This search concerned the biaxial strain in the (0001) plane needed for Lu3Mn3Ga2Si (P-6) to reach a density of 8.808 g/cm³, within 0.010 g/cm³. The density was calculated with PET-OMat-S, using UPET 0.3.1. The calculations were restricted to the settings -3, -2, -1 and 0 %, and no other values were accessible.

The first run, at 0 %, gave 8.645 g/cm³.

At this stage the result was too low. It is known that stretching a crystal usually lowers its density, so the search moved to -2 %. There the value was 8.805 g/cm³. This was within the tolerance, and the search ended there.